### Tuning the density of ZrO2 (P4_2/nmc) by share of Zr replaced by Ti

Calculations with PBE, run in the unnamed plane-wave code, were set up to find the share of Zr replaced by Ti at which the density of ZrO2 (P4_2/nmc) reached 4.3 g/cm³, give or take 0.1 g/cm³. Only a fixed set of settings was available for the simulations: 0, 25, 50, 75 and 100 %.

A first calculation at 75 % yielded 4.8 g/cm³. The value was above the target, but one run gave no direction, so the next was made at 100 %, giving 4.3 g/cm³. That was close enough to 4.3 g/cm³, and the search ended after two runs.